For CdSe (zinc blende), the aim is a minimum direct gap of 0.292 eV, within 0.006 eV. The question is what pressure gets there, and LDA+SOC calculations in VASP answer it. Runs are possible at 0, 1, 2, 3 and 4 GPa, and at no other settings.

Starting at 3 GPa, the calculation gives 0.390 eV. This lies above the target. A second run at 1 GPa is needed to find the direction, and it gives 0.329 eV. A linear estimate puts the target at about −0.2 GPa. With 0 GPa as the closest available setting, the calculation returns 0.295 eV. This run at 0 GPa gives 0.295 eV, close enough to 0.292 eV. The search took three runs.